Using VASP with SCAN, a series of runs is made to locate the share of Ge replaced by Si at which the formation energy of Ge5Sn3 (Cm) matches 0.2276 eV/atom to within 0.0060 eV/atom. Only the settings 0, 40, 60, 80 and 100 % are available for these runs.

A first calculation at 100 % returns 0.2434 eV/atom.

Next is 60 %, which gives 0.2108 eV/atom. It was chosen because the first run, at an extreme of the range, gave a value above the target, so only one side of the range was left to search.

On a linear estimate from the two most recent runs, the target lies near 81 %. A run at 80 %, the nearest available setting, gives 0.2264 eV/atom.

The target is reached to within tolerance, and the search ends.